There are 9 crystals of space group Cm to choose from. We want one with a bulk modulus of 159.0 GPa, give or take 1.0 GPa. We calculate one candidate at a time with PET-MAD-S 1.6 in UPET.

Below is the mean nearest-neighbour distance of each candidate. These numbers are from earlier calculations.

```
candidate,mean nearest-neighbour distance (Å)
Sc4AsN3,2.163
PtGe4Te3Se2,2.704
La3Ag3AuSn4,2.925
AlGa5Sb6,2.659
Pt6Te5S,2.527
Si7Pb9,2.647
Al3GaPN3,1.961
Si7GeSn4,2.448
Zn3Cd2SeS4,2.389
```

Earlier results for crystals of space group Cm show a trend. Those with a larger mean nearest-neighbour distance mostly have a lower bulk modulus. I used this to choose the next candidate.

1. We start with Si7GeSn4. The result is 64.6 GPa.
2. Since the result is too low, we look for a smaller mean nearest-neighbour distance. Sc4AsN3 has 2.163 Å. Its result is 80.9 GPa.
3. The value is too low, so the next crystal needs a smaller mean nearest-neighbour distance. We try Al3GaPN3 (1.961 Å) and get 159.2 GPa.

This result is within the tolerance, so the search is over. This is the crystal we wanted.